The task is to find, among 10 crystals of space group P6_3/mmc, one with a Debye temperature within 10 K of 333 K. Each candidate requires a separate PBE calculation in VASP.

Known mean atomic mass of the candidates:

```
candidate	mean atomic mass (u)
BaAgBi	151.39
Li3Sb	35.65
GaBiO3	65.34
NaBeAs	35.64
YGaO3	41.33
Si	28.09
GaInO3	46.51
Ag	107.87
In2Cd2O5	59.38
AlAuS2	72.02
```

Among crystals of space group P6_3/mmc, a higher mean atomic mass has in earlier results mostly gone with a lower Debye temperature. The choice of candidates follows this rule.

Calculation begins with Si, which gives 627 K.

The value is above the target, which calls for a higher mean atomic mass. Ag, at 107.87 u, gives 214 K.

A linear estimate gives about 84.88 u for the mean atomic mass required. Among the candidates not yet calculated, AlAuS2 is closest at 72.02 u. Its result is 281 K.

A straight line through the last two results puts the target at a mean atomic mass of about 44.20 u. Of the crystals left, GaInO3 comes nearest, with 46.51 u, and gives 489 K.

From a straight line through the two latest results, the mean atomic mass sought is about 65.64 u, so GaBiO3, whose mean atomic mass of 65.34 u is nearest among those remaining, is calculated next. It gives 332 K.

With this result the crystal matches the target of 333 K within the tolerance, and the search stops.